At which pressure does Sc2AlIn3N6 (P1) have a lattice parameter c of 6.482 Å? Tolerance 0.006 Å. Runs use PBE in VASP 6.6.1. We can compute at 0, 2.5, 5 and 7.5 GPa and at no other settings.

First calculation at 0 GPa gives 6.527 Å. Value too high at this point. Pressure usually shortens the lattice parameters, so we try 5 GPa next. The run gives 6.443 Å. A line through the last two points hits the target near 2.7 GPa. Closest option is 2.5 GPa. Got 6.484 Å. The result is within the tolerance. The search is finished after three runs.